**Finding a wanted effective electron mass among crystals of three elements**

The aim is to find, among 14 crystals of three elements, one with an effective electron mass of 1.243 mₑ ± 0.040 mₑ. Candidates are calculated one by one with r2SCAN in the unnamed plane-wave code.

The following table gives the minimum direct gap of every candidate. The values come from earlier calculations.

```
candidate	minimum direct gap (eV)
Ga7InAs8 (Pm)	0.73
Lu2Si2O7 (C2/m)	5.31
AuBS2 (I-42d)	1.99
NbBiO4 (I4_1/a)	3.46
Y3In2N5 (R-3m)	2.08
ZrGeO4 (P4/nbm)	4.20
ZnIn2Te4 (I-4)	1.36
ZnPbF4 (Cmc2_1)	5.42
GeSnS4 (I-4)	2.59
Ca3PbF8 (P4/mmm)	5.03
AlB3P4 (P-43m)	1.22
MgIn2O4 (spinel)	2.60
Al2SbAs (Pmn2_1)	1.22
GaAlN2 (Pmc2_1)	3.57
```

In earlier results for crystals of three elements, minimum direct gap and effective electron mass mostly rise together. We pick candidates with this in mind.

1. Y3In2N5 is calculated first. The effective electron mass is 0.519 mₑ.
2. To bring the value up, a crystal with a larger minimum direct gap is chosen. This is Ca3PbF8 (5.03 eV), which gives 1.290 mₑ.
3. This is too high. A crystal with a smaller minimum direct gap is next: ZrGeO4, with 4.20 eV. It gives 1.247 mₑ.

This crystal matches the target. No further candidates are needed.